To identify which of 9 crystals of space group P4/mmm had a Young's modulus of 264.8 GPa within 7.0 GPa, the candidates were calculated individually with MACE-MPA-0 in MACE.

The following table records the volume per atom of the candidates, taken from calculations made earlier.

\begin{tabular}{lr}
\hline
candidate & volume per atom (Å³) \\
\hline
Ti2RuMo & 15.2 \\
Al2Co9Ge & 11.3 \\
Ni3PdSi8 & 14.2 \\
TiNbN2 & 10.3 \\
ScAl2BiO6 & 10.4 \\
ZrRu2Mo & 16.5 \\
Sr2Hf3PbO9 & 14.3 \\
LiLaIn6 & 25.5 \\
Gd4BiSbO4 & 20.8 \\
\hline
\end{tabular}

Earlier work on crystals of space group P4/mmm had shown a general tendency for a larger volume per atom to accompany a lower Young's modulus, and the search followed this tendency. The search began with TiNbN2, which gave a Young's modulus of 294.4 GPa. The value lay above the target, so the search moved to a larger volume per atom. For Al2Co9Ge, with 11.3 Å³, the calculation gave 147.7 GPa. A linear estimate based on the last two results gave a volume per atom of about 10.5 Å³. The candidate ScAl2BiO6, with 10.4 Å³, was closest and resulted in 265.2 GPa. This crystal matched the target of 264.8 GPa, and the search ended after three runs.